Goal: find the share of O replaced by N at which the density of states near the Fermi level of ZrTaPb2O6 (P4/mmm) reaches 0.36 states/eV per atom, within 0.01 states/eV per atom. Calculated with LDA in SIESTA. Settings are limited to 0, 4.17, 8.33 and 16.67 %. Other values cannot be run.

At 8.33 % the value is 0.32 states/eV per atom.

Too low. One run does not show which way to go. Second run at 4.17 %: 0.33 states/eV per atom.

Closer, still short. Further to 0 %. Result: 0.36 states/eV per atom.

This meets the target of 0.36 states/eV per atom. Done after three runs.